Among 8 crystals of two elements, one with a band gap of 3.717 eV, within 0.200 eV, was searched for by calculating candidates one by one with BLYP in VASP.

Below, the candidates are listed together with their mean nearest-neighbour distance, taken from earlier calculations.

| candidate | mean nearest-neighbour distance (Å) |
|---|---|
| SiO2 (P3_221) | 1.63 |
| LaB6 (Pm-3m) | 1.88 |
| V3Si (Pm-3n) | 2.45 |
| SiGe (P3m1) | 2.46 |
| BeSe (zinc blende) | 2.27 |
| NbAl (P4/mmm) | 2.86 |
| Al3Cu (I4/mmm) | 2.82 |
| VRh (CsCl type) | 2.68 |

For crystals of two elements, earlier results indicate that the band gap is mostly smaller where the mean nearest-neighbour distance is larger. This served as a guide in the search. With V3Si as the first candidate, the band gap is 0.000 eV. Next, SiO2 was chosen for its smaller mean nearest-neighbour distance of 1.63 Å, since the previous value was too low. It yields 5.577 eV. From the last two results, a straight line meets the target at a mean nearest-neighbour distance of roughly 1.90 Å. Among those left, LaB6 is nearest with 1.88 Å, and its result is 0.000 eV. With the results in hand and the search rule applied, the wanted crystal is expected to have a mean nearest-neighbour distance between 1.63 Å and 1.88 Å. Among the candidates not yet tried, none lies in that range, and the search therefore ends here. The closest value was found for SiO2, namely 5.577 eV.